To find a crystal among 11 crystals of space group R-3 with a volume per atom of 36.99 Å³ to within 0.70 Å³, sequential PBE calculations were carried out in VASP. The following table contains the mean atomic mass of all candidates, which was known in advance.

| candidate | mean atomic mass (u) |
|---|---|
| SnF3 | 44 |
| Bi6O | 181 |
| Ta3Si | 143 |
| Te | 128 |
| Sb | 122 |
| MoBr3 | 84 |
| Sn | 119 |
| GaAsSe3 | 76 |
| Mo3Se4 | 86 |
| Si6B | 26 |
| MgBe2I6 | 89 |

For crystals of space group R-3, earlier results indicated that the volume per atom was mostly larger when the mean atomic mass was higher. The choice of candidates followed this trend.

1. The search started with Sb and obtained 35.31 Å³.
2. The value lay below the target, and the search moved to a higher mean atomic mass. The candidate Te, with a mean atomic mass of 128 u, gave 36.99 Å³.

This crystal was accordingly the one sought, and no further candidates were examined after two runs.